Biaxial strain in the (10-10) plane as a control on the maximum zone-centre phonon frequency without LO shift of Ru (hcp)

I sought the biaxial strain in the (10-10) plane at which the maximum zone-centre phonon frequency without LO shift of Ru (hcp) comes to 268 cm⁻¹ with a tolerance of 2 cm⁻¹, running PW91 calculations in SIESTA at several settings. The available data are limited to the settings -2.4, -1.6, -0.8 and 0 %.

I started the search at 0 %, where the value comes out as 251 cm⁻¹.

I began at one end of the range of settings, and the result there was too low. All remaining candidates lie on the opposite side, so the second run uses -0.8 %. It gives 269 cm⁻¹. This meets the target of 268 cm⁻¹ within the tolerance, which concludes the search.